At which strain along [0001] under uniaxial stress does GaAl3N4 (P3m1) attain a maximum zone-centre phonon frequency without LO shift of 819 cm⁻¹, to within 1 cm⁻¹? This was determined from LDA calculations performed with VASP 6.6.1. Calculations are available only at the following settings: -0.8, 0, +0.8 and +1.6 %.

The first setting, 0 %, gives a value of 824 cm⁻¹. As the result lies above the target and a single run does not indicate which way to proceed, we tried -0.8 %, which gives 829 cm⁻¹. The straight line through the last two points meets the target at roughly +0.80 %. We therefore ran +0.8 %, the nearest available setting, and obtained 819 cm⁻¹. With the target of 819 cm⁻¹ reproduced within the tolerance, the search is complete.